The question to be answered is which of 11 crystals of space group Cm has a formation energy of -2.028 eV/atom, within 0.090 eV/atom. The formation energy is calculated for one candidate at a time with SevenNet-l3i5 in SevenNet.

The following values of the volume per atom are available from earlier calculations.

<table>
<tr><th>candidate</th><th>volume per atom (Å³)</th></tr>
<tr><td>AlGa5PN5</td><td>12.720</td></tr>
<tr><td>ScAl3N4</td><td>11.536</td></tr>
<tr><td>Cd3SeS2</td><td>27.449</td></tr>
<tr><td>CoNiPt2Ir4Si8</td><td>14.185</td></tr>
<tr><td>CsRbGa6</td><td>26.467</td></tr>
<tr><td>GaIn5As5P</td><td>28.102</td></tr>
<tr><td>Sc2AlGaIn2N6</td><td>13.779</td></tr>
<tr><td>Ga2SiGeO7</td><td>11.432</td></tr>
<tr><td>Zn4CdCuO6</td><td>13.043</td></tr>
<tr><td>ZrNb3O8</td><td>14.468</td></tr>
<tr><td>Sc3InO6</td><td>12.735</td></tr>
</table>

Earlier results for crystals of space group Cm show that those with a larger volume per atom mostly have a higher formation energy. This is used to guide the choice of the next candidate.

1. CoNiPt2Ir4Si8 is calculated first. The result is -0.645 eV/atom.
2. Since the result exceeds the target, the next candidate should have a smaller volume per atom. Ga2SiGeO7 is chosen (11.432 Å³), and -1.988 eV/atom is obtained.

The search is concluded here, as this crystal gives the required value.